Finding the strain along [110] under uniaxial stress at which Si (I4_1/amd) reaches a target uniaxial stress

The strain along [110] under uniaxial stress is sought at which the uniaxial stress of Si (I4_1/amd) reaches 1.9 GPa, within 0.5 GPa. This is answered by calculations with PBEsol in VASP. Runs are possible only at -2.4, -1.2, +1.2 and +2.4 %.

The starting point is −1.2 %. There, −2.7 GPa is found. The present value is too low. The side to search is set by a known relation: more stretching needs more tensile stress. Accordingly +2.4 % is used. It yields 3.8 GPa. The last two runs are joined by a straight line. It meets the target at about +1.3 %. At +1.2 %, the nearest setting, 2.0 GPa is found. With this, the tolerance is met after three runs. No further runs are made.